### Search among crystals of space group P3m1 for a specified value of the transverse speed of sound

Calculations with PET-OMat-S in UPET are used to find, among 13 crystals of space group P3m1, a crystal whose transverse speed of sound equals 5.08 km/s to within 0.10 km/s. Only one candidate is calculated at a time.

Values of mean nearest-neighbour distance from earlier calculations are given below for all candidates.

| candidate | mean nearest-neighbour distance (Å) |
|---|---|
| WMoSiC | 2.29 |
| AlIn2As3 | 2.57 |
| HfMoC | 2.18 |
| MgSiN2 | 1.80 |
| NiAuSn2 | 2.64 |
| InAu2PdSb | 2.79 |
| YScInN3 | 2.33 |
| TaNbC | 2.19 |
| CrMoCN | 2.09 |
| Al2In4Sb3As3 | 2.66 |
| Co5Ni2Cu | 2.46 |
| GaIn2AsN2 | 2.23 |
| B6Sb5P | 2.20 |

Earlier results for crystals of space group P3m1 show that those with a larger mean nearest-neighbour distance mostly have a lower transverse speed of sound. This was used to guide the choice of candidates. Starting with B6Sb5P, a value of 3.87 km/s is obtained. With the result below the target, CrMoCN is selected next for its smaller mean nearest-neighbour distance of 2.09 Å. This yields 5.04 km/s. This is within the tolerance of the target, 5.08 km/s, and this crystal is therefore identified as the one sought. The search ended after two runs.